For Fe2CoPd (P4/mmm), I look for the shear strain between [100] and [001] that brings the mean nearest-neighbour distance to 2.511 Å, with a tolerance of 0.003 Å. Each run is a PBEsol calculation in GPAW. The settings at which I am able to carry out runs are 0, +1.5, +3 and +4.5 %.

The first run, at +3 %, gives 2.530 Å. The value is too high. With only one run I cannot tell in which direction to move, so I try +1.5 % next and obtain 2.549 Å. If I draw a straight line through the last two results, it meets the target near +4.5 %. I run the closest available setting, +4.5 %, and obtain 2.511 Å. That meets the tolerance, and the search is complete.

The following table gives all of these runs in the order in which I made them.

| strain (%) | mean nearest-neighbour distance (Å) |
|---|---|
| 3 | 2.530 |
| 1.5 | 2.549 |
| 4.5 | 2.511 |